### Screening crystals of space group P3m1 for a target elastic constant C12

Among 12 crystals of space group P3m1, the search is for one with an elastic constant C12 of 32.25 GPa within 1.00 GPa, using Stillinger-Weber calculations in LAMMPS 22 Jul 2025, one candidate at a time. Each candidate's volume per atom, known from earlier calculations, appears in the following table.

| candidate | volume per atom (Å³) |
|---|---|
| Hg6TeSeS4 | 26.8 |
| HgCdTe2 | 33.8 |
| Zn5HgS6 | 20.6 |
| ZnCd3Te2Se2 | 29.3 |
| CdHg3Se2S2 | 26.5 |
| Cd2HgSe3 | 27.8 |
| Hg2TeSe | 30.8 |
| Zn4Hg4Te5S3 | 27.1 |
| Cd2Hg2TeSe3 | 29.3 |
| Zn3HgSe4 | 24.0 |
| ZnHg2Te3 | 31.8 |
| Zn6TeSe2S3 | 22.5 |

The choice draws on earlier results for crystals of space group P3m1: those with a larger volume per atom mostly show a lower elastic constant C12.

The search opens with Hg6TeSeS4, which gives 47.35 GPa.

Since the result is above the target, the next candidate has a larger volume per atom. The choice is Hg2TeSe (30.8 Å³), which gives 36.81 GPa.

According to a straight line through the last two points, a volume per atom of about 32.5 Å³ should meet the target. The closest remaining choice, ZnHg2Te3 at 31.8 Å³, gives 36.83 GPa.

This does not follow the rule of thumb: ZnHg2Te3 lies further from the target than before, so more than the volume per atom is involved. The search continues. With the result too high, HgCdTe2 is chosen for its larger volume per atom of 33.8 Å³. It yields 31.93 GPa.

This crystal is the one the search was looking for, found after four runs.